Selecting from crystals that contain barium by minimum direct gap

The target is a minimum direct gap of 4.16 eV, within 0.09 eV. The candidates are 13 crystals that contain barium. Each is calculated in turn with PBE0 in VASP. A separate relaxation with PBE gave the crystal structures.

Below, each candidate appears with its known mean atomic mass.

| candidate | mean atomic mass (u) |
|---|---|
| BaTe (rock salt) | 132 |
| Ba2SrTi3O9 (Pmm2) | 43 |
| BaS (rock salt) | 85 |
| Ba2HfTiO6 (Fm-3m) | 60 |
| Ba2HfTiO6 (Pmm2) | 60 |
| Ba2ZrTiO6 (Pmm2) | 51 |
| Ba2HfTiO6 (P4mm) | 60 |
| BaO (rock salt) | 77 |
| BaTi2PbO6 (I4mm) | 54 |
| Ba2TiPbO6 (Fm-3m) | 63 |
| BaLa3As3S (P-6m2) | 101 |
| BaSe (rock salt) | 108 |
| Ba2TiPbO6 (P4/mmm) | 63 |

Among crystals that contain barium, a higher mean atomic mass mostly goes with a smaller minimum direct gap. Earlier results show this. We use it to pick the next candidate. The search begins with Ba2HfTiO6 (P4mm). It gives 4.72 eV. The result lies above the target. So we move to a higher mean atomic mass. BaO, with 77 u, gives 4.15 eV. That is the crystal we wanted. The search took two runs.